Among 14 crystals of four elements, the aim was to find one with a formation energy of -2.0753 eV/atom within 0.0900 eV/atom. The formation energy was calculated for one candidate at a time with PBE in SIESTA 5.4.2. The mean atomic mass was already known for every candidate and is listed below.

```
candidate,mean atomic mass (u)
K2OsBrCl5 (I4mm),58.4
ScInSi2O7 (C2),29.8
ScGaP2O8 (P-4),25.4
Ta2WMoP4 (Pm),95.7
K2TaSbO6 (P4/mmm),47.7
Cd6SnTe6Se (Cm),117.0
AlIn3Sb2As2 (Pm),95.6
Co2Ni4PdPt (Pmmm),81.8
Al3Ga2BN6 (P3m1),26.3
Ti2CoNiSi2 (Pmn2_1),44.9
CoNiPt6Si8 (Cm),94.5
AlRuBi2O6 (I4/m),64.2
ZnIn2PbO6 (P-6m2),59.8
Ba2LaAg3O7 (Pmmm),65.3
```

Earlier results for crystals of four elements had shown a tendency for those with a higher mean atomic mass to have a higher formation energy as well, and the search made use of this.

A first calculation for CoNiPt6Si8 yielded a formation energy of -0.6092 eV/atom.

The value was above the target. A crystal with a lower mean atomic mass, K2TaSbO6 at 47.7 u, was calculated next and yielded -2.0533 eV/atom.

This matched the target of -2.0753 eV/atom within the tolerance, so this crystal was the one being looked for.